## Matching a required density of states near the Fermi level within films with (100) faces that contain antimony

Which of 14 films with (100) faces that contain antimony has a density of states near the Fermi level of 0.457 states/eV per atom, within 0.010 states/eV per atom? The density of states near the Fermi level is calculated with r2SCAN in the unnamed plane-wave code, one candidate at a time. The mean nearest-neighbour distance of each candidate is known from earlier calculations and is listed in the following table.

```json
[
  {"candidate": "Cu3Ag3Sb2(100)", "crystal structure": "–", "film": "9 Å, Ag at the surface", "mean nearest-neighbour distance (Å)": 2.6408},
  {"candidate": "ThSbTe(100)", "crystal structure": "P4/nmm", "film": "6.6 Å", "mean nearest-neighbour distance (Å)": 3.1430},
  {"candidate": "InNiPdSb(100)", "crystal structure": "Pmn2_1", "film": "7.3 Å", "mean nearest-neighbour distance (Å)": 2.5470},
  {"candidate": "LaPd2Sb2(100)", "crystal structure": "P4/nmm", "film": "4.6 Å", "mean nearest-neighbour distance (Å)": 2.7362},
  {"candidate": "AlIn2SbP2(100)", "crystal structure": "I4mm", "film": "7.4 Å", "mean nearest-neighbour distance (Å)": 2.4983},
  {"candidate": "InPd2Sb(100)", "crystal structure": "–", "film": "8 Å, In at the surface", "mean nearest-neighbour distance (Å)": 2.6859},
  {"candidate": "Al2InPd6Sb3(100)", "crystal structure": "–", "film": "8 Å, Al at the surface", "mean nearest-neighbour distance (Å)": 2.6361},
  {"candidate": "In3SbTe2(100)", "crystal structure": "Immm", "film": "8.6 Å", "mean nearest-neighbour distance (Å)": 2.9194},
  {"candidate": "Zr2Sb(100)", "crystal structure": "I4/mmm", "film": "6.1 Å", "mean nearest-neighbour distance (Å)": 2.9064},
  {"candidate": "ThSb2(100)", "crystal structure": "P4/nmm", "film": "10.9 Å", "mean nearest-neighbour distance (Å)": 3.1147},
  {"candidate": "InAu2Pd6Sb3(100)", "crystal structure": "–", "film": "8 Å, Au at the surface", "mean nearest-neighbour distance (Å)": 2.6911},
  {"candidate": "Cu3Sb(100)", "crystal structure": "–", "film": "9 Å, Cu at the surface", "mean nearest-neighbour distance (Å)": 2.5375},
  {"candidate": "SrCu2Sb2(100)", "crystal structure": "P4/nmm", "film": "4.5 Å", "mean nearest-neighbour distance (Å)": 2.6698},
  {"candidate": "La2SbTe3(100)", "crystal structure": "P4/nmm", "film": "4.4 Å", "mean nearest-neighbour distance (Å)": 3.1089}
]
```

Among films with (100) faces that contain antimony, those with a larger mean nearest-neighbour distance have mostly been found to have a higher density of states near the Fermi level as well. The choice is guided accordingly.

The search is begun with Zr2Sb(100), for which 1.315 states/eV per atom is obtained. Too high a value calls for a smaller mean nearest-neighbour distance, and AlIn2SbP2(100), with 2.4983 Å, is calculated next, yielding 0.281 states/eV per atom. By a straight line through the last two points, the target lies near a mean nearest-neighbour distance of 2.5678 Å. InNiPdSb(100), with 2.5470 Å, comes closest and gives 0.416 states/eV per atom. Too low a value calls for a larger mean nearest-neighbour distance, and Al2InPd6Sb3(100), with 2.6361 Å, is calculated next, yielding 0.383 states/eV per atom. With Al2InPd6Sb3(100), the distance to the target increases, so the mean nearest-neighbour distance cannot be the only relevant quantity. The search is carried on. As the value lies below the target, InAu2Pd6Sb3(100) is selected, having a larger mean nearest-neighbour distance of 2.6911 Å. It gives 0.457 states/eV per atom. The crystal looked for is thus identified, its result matching the target of 0.457 states/eV per atom.